The minimum direct gap of crystals of four elements: locating a chosen value

Here 14 crystals of four elements are searched for a minimum direct gap of 2.329 eV, within 0.200 eV, with one candidate at a time calculated by r2SCAN in VASP 6.6.1.

The volume per atom of each candidate is known from earlier calculations and is listed below.

| candidate | structure | volume per atom (Å³) |
|---|---|---|
| Hf2SiGeO8 | I-4m2 | 11.11 |
| ZrHf2TiO8 | P2/m | 12.02 |
| Ba3SrTi2O8 | Amm2 | 14.93 |
| AlGa3As3N | Pmm2 | 19.14 |
| GaIn4AsP4 | R3m | 25.17 |
| YSc2AlN4 | C2/m | 11.59 |
| Sr2NbBiO6 | I4/m | 14.82 |
| Al5SbAs5P | Cm | 23.59 |
| Li2ZrTeO6 | R3 | 10.68 |
| La2In2N3F3 | Pm | 16.15 |
| La2MgGeO6 | R-3 | 11.72 |
| Al4SbAs2P | P3m1 | 23.79 |
| AlInCdO4 | R3m | 12.29 |
| NaMgBO3 | C2/c | 9.83 |

The choice is guided by earlier results for crystals of four elements: in these, a larger volume per atom mostly comes with a smaller minimum direct gap.

First comes Li2ZrTeO6, with a minimum direct gap of 4.077 eV. Since the result is too high, the next candidate has a larger volume per atom. This is Ba3SrTi2O8, at 14.93 Å³, and it gives 2.370 eV. The crystal thus meets the target within the tolerance, and the search ended.